# Finding a target minimum direct gap among crystals that contain germanium

r2SCAN calculations in GPAW are used to find, among 12 crystals that contain germanium, one with a minimum direct gap of 3.001 eV. A result within 0.100 eV counts as a match. Candidates are calculated one by one. The table below gives the known mean atomic mass of every candidate.

| candidate | structure | mean atomic mass (u) |
|---|---|---|
| Mg2GeSnO6 | R3 | 34 |
| GeSn5N8 | F-43m | 56 |
| CsGeCl3 | R3m | 62 |
| KBaGeO3F | P-6m2 | 45 |
| GeSnO4 | P6_3mc | 43 |
| Si4GeC5 | Cm | 25 |
| Ca2GeO4 | Pbam | 31 |
| Ge2Sn2Te3Se | Cm | 106 |
| Ge3SnTe4 | Cm | 106 |
| Si3Ge4Sn | Cm | 62 |
| Ge2Sb2Te4Se | Cm | 109 |
| SiGe3O8 | Cmmm | 31 |

Earlier data on crystals that contain germanium link the mean atomic mass to the minimum direct gap. A higher mean atomic mass there mostly means a smaller minimum direct gap. This directs the search.

Mg2GeSnO6 is calculated first. It gives 3.421 eV. The result is above the target. The next candidate should have a higher mean atomic mass. GeSnO4, at 43 u, gives 2.902 eV. The target is met by GeSnO4, whose value is 2.902 eV.